# Finding the biaxial strain in the (100) plane that gives Zn2SeS (P-4m2) a set maximum zone-centre phonon frequency without LO shift

Task: find the biaxial strain in the (100) plane at which the maximum zone-centre phonon frequency without LO shift of Zn2SeS (P-4m2) reaches 296.5 cm⁻¹ within 1.0 cm⁻¹, using PBEsol calculations in VASP. Runs are possible only at -1.5, 0, +1.5 and +3 %.

Start at 0 %, which gives 284.9 cm⁻¹. Too low, so a probe at +1.5 % follows and gives 278.2 cm⁻¹. A linear estimate puts the target at about -2.6 %, so -1.5 % is next and gives 296.8 cm⁻¹. The target of 296.5 cm⁻¹ is met within the tolerance, and the search stops here.